### On the band gap of crystals of three elements and the search for a target value

Among 12 crystals of three elements, we seek one with a band gap of 2.98 eV within 0.10 eV. The band gap is calculated for one candidate at a time with AM05 in VASP. Earlier calculations provide the mean nearest-neighbour distance for every candidate, as summarised in the following table.

| candidate | mean nearest-neighbour distance (Å) |
|---|---|
| SnPbTe2 (R-3m) | 3.174 |
| NbV5Sn2 (P-4m2) | 2.489 |
| CdZnS2 (R3m) | 2.379 |
| HfGeO4 (I-4m2) | 1.940 |
| TaAlPt2 (P4/mmm) | 2.680 |
| SrPbO3 (cubic perovskite) | 2.309 |
| Ba2SnO4 (I4/mmm) | 2.225 |
| LiAlO2 (I-42d) | 1.831 |
| NbAlO4 (P-4m2) | 1.899 |
| PbAsO3 (Fm-3m) | 2.081 |
| HfTi3O8 (C2/m) | 1.960 |
| HfSnC2 (P-4m2) | 2.169 |

Among crystals of three elements, previous calculations indicate that a larger mean nearest-neighbour distance generally accompanies a smaller band gap, and the selection is made accordingly.

For the first candidate, NbV5Sn2, the calculation yields 0.00 eV.

The result being too low, the search proceeds to LiAlO2, whose mean nearest-neighbour distance of 1.831 Å is smaller. It returns 5.10 eV.

A linear estimate from the two most recent results suggests a mean nearest-neighbour distance of approximately 2.105 Å. The nearest remaining candidate is PbAsO3, with 2.081 Å, which yields 0.57 eV.

The linear estimate based on the preceding two results gives a mean nearest-neighbour distance of roughly 1.948 Å. We therefore calculate HfGeO4 (1.940 Å), the closest remaining candidate, and obtain 2.98 eV.

This identifies the crystal sought, and no further candidates need to be examined.